# Which pressure gives the target density in Sb2Te3 (R-3m)

The question is what pressure brings the density of Sb2Te3 (R-3m) to 6.7 g/cm³, give or take 0.1 g/cm³. It is settled by PBE+D3 calculations in CP2K. The choice is restricted to 0, 2, 4, 6 and 8 GPa.

The first run, at 0 GPa, gives 6.3 g/cm³.

4 GPa is tried next because the value so far is too low and pressure raises the density. The result is 6.9 g/cm³.

A straight line through the last two runs reaches the target at about 2.7 GPa. The nearest available setting, 2 GPa, gives 6.7 g/cm³.

That meets the target of 6.7 g/cm³ within the tolerance, so no further runs are needed.

Table of runs, in order of calculation.

```
pressure (GPa)  density (g/cm³)
0                           6.3
4                           6.9
2                           6.7
```